Searching over the strain along [1-100] under uniaxial stress for a target mean nearest-neighbour distance in W2TeSe3 (P3m1)

The task is to find the strain along [1-100] under uniaxial stress at which W2TeSe3 (P3m1) has a mean nearest-neighbour distance of 2.5820 Å, within 0.0001 Å. The calculations are carried out with rev-vdW-DF2 in VASP. Calculations are possible at -1.2, 0, +1.2 and +2.4 %, but not at any setting in between.

We start at 0 %, which gives 2.5814 Å.

Our value is too low. It is known that stretching a crystal usually moves its atoms apart, so the search continues with +1.2 %. This gives 2.5816 Å.

The direction was right but the step too short, so we continue to +2.4 %, which gives 2.5819 Å.

This result is close enough to the target, so no further runs are needed.